For ZrPbSeO2 (P4/mmm), the pressure is sought at which the lattice parameter c equals 5.336 Å within a tolerance of 0.010 Å. The lattice parameter c is calculated with PBEsol using ABINIT. Calculations are available only at 0, 3, 6 and 12 GPa.

The search begins at 0 GPa, where the result is 5.426 Å. Pressure usually shortens the lattice parameters, as is known. As the value so far is too high, the search continues with 6 GPa, which produces 5.274 Å. On a linear estimate from the last two points, the target would be met at about 3.6 GPa. A run at 3 GPa, the nearest setting available, gives 5.343 Å. The result meets the target of 5.336 Å within the tolerance, so the search stops after three runs.